## Finding a crystal with a chosen maximum zone-centre phonon frequency without LO shift among crystals of space group P-6m2

Which of 8 crystals of space group P-6m2 has a maximum zone-centre phonon frequency without LO shift of 308.04 cm⁻¹, within 8.00 cm⁻¹? The maximum zone-centre phonon frequency without LO shift is calculated with PET-OMat-S+D3(BJ) in UPET, one candidate at a time. We start from known values. The mean nearest-neighbour distance of each candidate has been calculated before, and the table shows the results.

| candidate | mean nearest-neighbour distance (Å) |
|---|---|
| Al2SeS | 2.385 |
| Al4PN3 | 1.953 |
| La2Se2S | 2.887 |
| GaTlTeSe | 2.696 |
| GaTlSeS | 2.553 |
| GaInSe2 | 2.560 |
| Ga2SeS | 2.411 |
| In2SeS | 2.599 |

For crystals of space group P-6m2, earlier results suggest that the maximum zone-centre phonon frequency without LO shift tends to be lower when the mean nearest-neighbour distance is larger. We let this guide the search.

1. The first candidate is GaTlTeSe, and its maximum zone-centre phonon frequency without LO shift comes out as 271.41 cm⁻¹.
2. The result is below the target. The next candidate should have a smaller mean nearest-neighbour distance, so we take In2SeS (2.599 Å) and obtain 270.84 cm⁻¹.
3. This goes against our rule of thumb: In2SeS lies further from the target. Clearly the mean nearest-neighbour distance does not decide everything, and the search goes on. We are below the target, so we move to GaTlSeS, with a smaller mean nearest-neighbour distance of 2.553 Å. Its result is 307.32 cm⁻¹.

This is the crystal we were looking for, so the search ends after three runs.